## On the thickness of a film with (010) faces needed for a given minimum direct gap in Zn2CdO3 (Imm2)

At which thickness of a film with (010) faces does the minimum direct gap of Zn2CdO3 (Imm2) reach 1.275 eV, within 0.040 eV? Calculations with PBEsol in VASP 6.6.1 answer this. Runs could be performed at 5, 10, 15 and 20 Å and at no other settings.

The first run, at 10 Å, gives 0.787 eV.
With the result too low and no direction yet known, a second run is made at 15 Å, giving 0.567 eV.
The last step went the wrong way, so the next run is at 5 Å, on the other side. It gives 1.248 eV.
That result is within the tolerance, and no further runs were needed.